The thickness of a film with (11-20) faces that gives TaWMo (P3m1) a chosen density of states near the Fermi level

Here, PBE calculations in CP2K locate the thickness of a film with (11-20) faces that gives TaWMo (P3m1) a density of states near the Fermi level of 0.98 states/eV per atom to within 0.03 states/eV per atom. Runs are possible at 4.5, 6.8, 9.1 and 11.3 Å only.

A first run at 11.3 Å returns 0.67 states/eV per atom.

The opening run takes the outermost setting and falls short of the target. No setting lies further out, so the next candidate is 6.8 Å. It gives 0.98 states/eV per atom.

This meets the target of 0.98 states/eV per atom within the tolerance, so no further run follows.